Candidates for a target transverse speed of sound among crystals of space group Ama2

This section searches 17 crystals of space group Ama2 for one with a transverse speed of sound of 1.96 km/s to within 0.10 km/s, calculating the transverse speed of sound of each candidate in turn with MACE-MPA-0 in MACE.

Table: volume per atom of the candidates, from earlier calculations.

| candidate | volume per atom (Å³) |
|---|---|
| Cr2MoSi | 12.6 |
| Lu2ScTaO7 | 12.5 |
| VMnBe | 10.7 |
| SnPb2Se4 | 31.1 |
| Zn2GaAgS4 | 21.3 |
| AlCuTe2 | 28.2 |
| MgGeSbAs | 29.0 |
| ZnCu2GeTe4 | 28.3 |
| ZnCdSn2Sb4 | 34.2 |
| TaNb2Sb | 18.7 |
| Mg2SiSnN4 | 12.7 |
| MgMn2Ir | 14.6 |
| In2CdTe2Se2 | 34.1 |
| SnPb2Te4 | 37.7 |
| CdCu2GeTe4 | 30.1 |
| GaCd2AgO4 | 15.6 |
| Ta2NbSb | 18.6 |

Earlier results for crystals of space group Ama2 show that those with a larger volume per atom mostly have a lower transverse speed of sound. This guides the choice of candidates.

1. VMnBe is taken first. Result: 3.57 km/s.
2. Too high. Moving to a larger volume per atom, AlCuTe2 (28.2 Å³) is calculated next and gives 1.98 km/s.

This meets the target within the tolerance, and the search among the crystals ends here.